Screening crystals of space group Pm-3n for a chosen value of the transverse speed of sound

Among 9 crystals of space group Pm-3n, the aim is to find one with a transverse speed of sound of 3.06 km/s, within 0.06 km/s, calculating one candidate at a time with PBEsol in the unnamed plane-wave code.

Listed in the following table is the mean nearest-neighbour distance of each candidate, as obtained in earlier calculations.

| candidate | mean nearest-neighbour distance (Å) |
|---|---|
| Nb3Ni | 2.590 |
| AlW3 | 2.550 |
| GaRe3 | 2.508 |
| V3Ni | 2.373 |
| Ta3Pd | 2.643 |
| Nb3Bi | 2.733 |
| Mo3Ge | 2.527 |
| Mo3Si | 2.502 |
| RhMo3 | 2.536 |

As earlier results for crystals of space group Pm-3n show, those with a larger mean nearest-neighbour distance tend to have a lower transverse speed of sound, which serves as a guide in choosing candidates.

For Ta3Pd, the first candidate, the transverse speed of sound comes out as 2.41 km/s. To bring the value up, the next candidate is Mo3Ge, whose mean nearest-neighbour distance is smaller at 2.527 Å. The result is 3.57 km/s. A straight line through the last two results puts the target at a mean nearest-neighbour distance of about 2.578 Å. Of the candidates left, Nb3Ni comes nearest at 2.590 Å, and it gives 3.10 km/s. Here the tolerance is met, and this crystal is the one that was looked for.